Among 9 crystals of space group P-31m, one with a mean nearest-neighbour distance of 2.0863 Å, within 0.0200 Å, was sought. Each candidate was calculated in turn with PET-OMat-S in UPET 0.3.1.

The candidates, with their mean atomic mass as already known:

```
candidate,mean atomic mass (u)
Fe2Ir7,161.91
SrSb2O6,47.46
CaSb2O6,42.18
Ag5Pb2O6,80.75
CdBi2O6,69.60
BaSb2O6,52.98
CdPb2Cl6,82.17
W2C,126.56
W2Si,131.92
```

For crystals of space group P-31m, a higher mean atomic mass had mostly gone with a larger mean nearest-neighbour distance in earlier results, and this was used to decide which candidate to try. For W2Si, the first candidate, the mean nearest-neighbour distance came out as 2.4430 Å. This was too high, so a crystal with a lower mean atomic mass came next: CdBi2O6, whose mean atomic mass was 69.60 u. It gave 2.1802 Å. A straight line through the last two results put the target at a mean atomic mass of about 47.33 u. Of the candidates left, SrSb2O6 came nearest, at 47.46 u, and gave 2.0837 Å. This one fell within the tolerance and was taken as the result of the search for 2.0863 Å.